The aim is to find, among 11 crystals of space group R-3, one with a mean nearest-neighbour distance of 1.96 Å, within 0.03 Å. Candidates are calculated one by one with PET-OMat-S in UPET 0.3.1.

Each candidate's mean atomic mass is available in advance, as listed here.

```
candidate  mean atomic mass (u)
TiTa6                    161.94
Ba2TaPS6                  67.89
La2MnAlO6                 45.57
CaY2CrO6                  36.59
La2MgSiO6                 42.62
Ba2TaSbS6                 76.97
Li2NbSbO6                 32.45
Ba2TaAsS6                 72.29
CaLa2FeO6                 46.97
FeCo3Se8                  72.03
Ba2TaBiS6                 85.70
```

Among crystals of space group R-3, a higher mean atomic mass mostly goes with a larger mean nearest-neighbour distance, according to earlier results. The search uses this.

Starting with FeCo3Se8 gives a mean nearest-neighbour distance of 2.40 Å. The value is above the target, so Li2NbSbO6 comes next. Its mean atomic mass, 32.45 u, is lower, and its result is 1.99 Å. The target value 1.96 Å is met by this crystal, and the search stops.